### How a crystal with a target mean nearest-neighbour distance is picked out from crystals of space group P3m1

Here it is shown how one of 13 crystals of space group P3m1 can be found with a mean nearest-neighbour distance within 0.040 Å of 1.985 Å. Each calculation is made with WC in SIESTA and covers a single candidate.

For all candidates, the mean atomic mass is known in advance. It is given in the table below.

| candidate | mean atomic mass (u) |
|---|---|
| AlBN2 | 16.5 |
| InAlN2 | 42.5 |
| MgCdS2 | 50.2 |
| AlCuNF | 30.9 |
| MgCdSe2 | 73.7 |
| ZrSiC2 | 35.8 |
| Ga2InBiAs2 | 102.2 |
| Al2GaSb2N | 63.5 |
| Cd2HgTe2Se | 126.6 |
| MgCdTe2 | 98.0 |
| AlGa2SbAs2 | 73.0 |
| AlIn3P3N | 59.8 |
| VMoSi2C4 | 31.4 |

For crystals of space group P3m1, the mean atomic mass and the mean nearest-neighbour distance have mostly risen together in earlier results: a higher mean atomic mass went with a larger mean nearest-neighbour distance. The next candidate is chosen on this basis.

The first candidate is AlCuNF, for which a mean nearest-neighbour distance of 1.858 Å is obtained. The result lies below the target. For this reason InAlN2 is taken next, as its mean atomic mass is higher (42.5 u). A value of 1.962 Å is obtained. Since the result is close enough to the target, 1.985 Å, this crystal is taken as the answer.